**Screening crystals with the zinc-blende structure for a specified band gap**

Which of 12 crystals with the zinc-blende structure has a band gap of 2.3 eV, within 0.2 eV? The band gap is calculated for one candidate at a time with HSE06 in VASP 6.6.1. Geometries were taken from a prior relaxation with PBE. The following table gives the known mean atomic mass of every candidate.

| candidate | mean atomic mass (u) |
|---|---|
| BeSe | 44 |
| AlAs | 51 |
| BeTe | 68 |
| ZrC | 52 |
| BSb | 66 |
| ScN | 29 |
| HfC | 95 |
| NbP | 62 |
| GaBi | 139 |
| BeS | 21 |
| BeO | 13 |
| InBi | 162 |

The choice follows a trend seen in earlier results for crystals with the zinc-blende structure: where the mean atomic mass is higher, the band gap is mostly smaller. Starting with BeS gives a band gap of 4.1 eV. Too high. The next choice is ZrC, whose mean atomic mass is higher at 52 u. It yields 0.9 eV. The straight line through the last two results reaches the target at a mean atomic mass of about 38 u, and BeSe (44 u) is closest among those left. It gives 3.6 eV. This is too high, so the next candidate has a higher mean atomic mass: AlAs, with 51 u. It gives 2.2 eV. The target value 2.3 eV is met by this crystal, and the search stops.